Which of 10 crystals that contain magnesium has a Debye temperature of 822.9 K, within 9.0 K? The Debye temperature is calculated for one candidate at a time, with PW91 in SIESTA 5.4.2. Each candidate's mean atomic mass is known in advance. It is given below.

```
candidate    structure  mean atomic mass (u)
KMgSb           P4/nmm                    62
KMgP            P4/nmm                    31
MgW2       cubic Laves                   131
MgCdAsCl         P-6m2                    62
MgSiAs2          I-42d                    51
Li2MgPb       P6_3/mmc                    61
KMgAs           P4/nmm                    46
MgSiN2           I-42d                    20
MgSiP2           I-42d                    29
MgAg         CsCl type                    66
```

Earlier results for crystals that contain magnesium show that a higher mean atomic mass mostly goes with a lower Debye temperature. We use this to choose.

Start with MgCdAsCl. The result is 226.5 K. Too low. Next is MgSiN2, whose mean atomic mass is lower (20 u). The result is 828.3 K. This crystal matches the target. The search ends.